Here is how I found the biaxial strain in the (0001) plane at which MoS2 (P6_3/mmc) has a volume per atom of 17.030 Å³, to within 0.040 Å³. All runs were done with vdW-DF-C09 in SIESTA 5.4.2. Bear in mind that the calculations can be set up at -1, 0, +1 and +2 % and at no other settings.

The first run, at 0 %, gave 17.306 Å³. The value so far was too high, and since stretching a crystal usually gives it more volume, the next setting had to lie on the side that corrects this. I chose -1 %, which gave 17.043 Å³. Since this lies within the tolerance, the search was complete after two runs.